We have 12 point defects in crystals that contain selenium and want the one whose change in volume per atom is 1.67 %, give or take 0.10 %. Using PET-OMat-S+D3(BJ) in UPET, we compute the change in volume per atom candidate by candidate.

Here is the distance to the site's neighbours for each candidate, taken from earlier calculations.

| candidate | crystal structure | defect | mean distance to neighbours (Å) |
|---|---|---|---|
| ZnHgSeS | P3m1 | P-doped, cell of 36 atoms | 2.3045 |
| HfSeS | P-3m1 | I-doped, cell of 24 atoms | 2.9238 |
| BiSbSe3 | R3m | Sn-doped, cell of 35 atoms | 2.9417 |
| Se5S | C2 | Sb-doped, cell of 36 atoms | 2.6096 |
| WMoSe4 | P-6m2 | 6.25% Cl, +0.75% biaxial strain in the (0001) plane | 2.4891 |
| W4SeS7 | P3m1 | Bi-doped, cell of 36 atoms | 2.8525 |
| InSe | R3m | Sn-doped, cell of 28 atoms | 2.7022 |
| GaInSe2 | P6_3mc | 6.25% Br, −1.5% biaxial strain in the (0001) plane | 2.6797 |
| Ga4Te3Se | P3m1 | Si-doped, cell of 32 atoms | 2.5573 |
| Ga4Se3S | P3m1 | Zn-doped, cell of 32 atoms | 2.4413 |
| WSe2 | P6_3/mmc | 25% Br, +1% biaxial strain in the (0001) plane | 2.7059 |
| W4TeSe7 | P3m1 | Sb-doped, cell of 48 atoms | 2.7418 |

Among point defects in crystals that contain selenium, a larger distance to the site's neighbours mostly goes with a larger change in volume per atom, according to earlier results. That helps us pick the next candidate.

Starting with Zn-doped Ga4Se3S, we get -0.72 %.

Too low, so we move to a larger distance to the site's neighbours and try Bi-doped W4SeS7 (2.8525 Å), which gives 1.85 %.

The value is too high. Going to a smaller distance to the site's neighbours, the next candidate is WSe2 with 25% Br at 2.7059 Å, giving 1.71 %.

That is within the tolerance, so the search is over.